Finding the biaxial strain in the (0001) plane at which Zn2PCl (P3m1) reaches a target volume per atom

The question here is at which biaxial strain in the (0001) plane the volume per atom of Zn2PCl (P3m1) reaches 21.73 Å³, within 0.06 Å³. Calculations with PBE+D3(BJ) in Quantum ESPRESSO are used to answer it. Only the settings -3.6, -2.4, -1.2 and 0 % were available for the runs.

With 0 % as the first setting, the result is 22.12 Å³. It is known that stretching a crystal usually gives it more volume. With the present value too high, the next run therefore uses -1.2 %, which yields 21.72 Å³.

The tolerance is satisfied at this point, which concludes the search. An interpolation between the runs puts exactly 21.73 Å³ at about -1.17 %.